I am looking for the pressure at which the lattice parameter c of TaN (P-62m) comes to 2.8617 Å (within 0.0010 Å), using LDA in Quantum ESPRESSO 7.5. For this question I am limited to the settings 0, 3, 6 and 9 GPa, and I cannot place runs between them.

I started at 0 GPa, which gives 2.8752 Å. The value so far was too high. Since pressure usually shortens the lattice parameters, I moved to 3 GPa, on the side this points to, and obtained 2.8682 Å. On a linear estimate through the last two runs, the target lies at about 5.8 GPa. I used 6 GPa, the nearest available, and obtained 2.8614 Å. This meets the target within the tolerance, so I concluded the search after three runs.